The task is to find the pressure at which Mg2Cd2TeS3 (Pmmm) has a mean nearest-neighbour distance of 2.61 Å, to within 0.01 Å, using calculations with PBEsol in VASP. The set of possible settings is fixed: runs can be made at 0, 2, 4 and 8 GPa, but not at any other value.

At 2 GPa, where we start, the calculation gives 2.66 Å. Our current result is too high, and we know that pressure usually brings the atoms closer together. This tells us which side of the range to search, and the next run, with 4 GPa, gives 2.64 Å.

If we draw a straight line through the two most recent results, it meets the target near 7.0 GPa. We therefore run at 8 GPa, the closest setting we can use, and get 2.61 Å. This meets the target of 2.61 Å within the tolerance, and the search is complete.

For reference, all of these runs are collected in the following table in the order they were made.

| pressure (GPa) | mean nearest-neighbour distance (Å) |
|---|---|
| 2 | 2.66 |
| 4 | 2.64 |
| 8 | 2.61 |